Tuning the lattice parameter a of AlCd3Ni3As (Pmm2) through the pressure

The lattice parameter a of AlCd3Ni3As (Pmm2) depends on the pressure. We look for the pressure that gives 3.505 Å, within 0.003 Å. For this we run PBEsol calculations in VASP. Only a fixed set of settings is available. These are 0, 2.5, 5 and 7.5 GPa.

The first setting tried is 0 GPa. It yields 3.569 Å. The last result was too high. The next step follows from the fact that pressure usually shortens the lattice parameters. We therefore try 5 GPa. The run gives 3.525 Å.

Draw a straight line through the last two results. It meets the target near 7.3 GPa. The closest setting we can use is 7.5 GPa, which gives 3.506 Å. The result agrees with 3.505 Å within the tolerance. The search ends after three runs.

All runs just described are gathered in the table below. Read it from top to bottom to follow the order of the work.

| pressure (GPa) | a (Å) |
|---|---|
| 0 | 3.569 |
| 5 | 3.525 |
| 7.5 | 3.506 |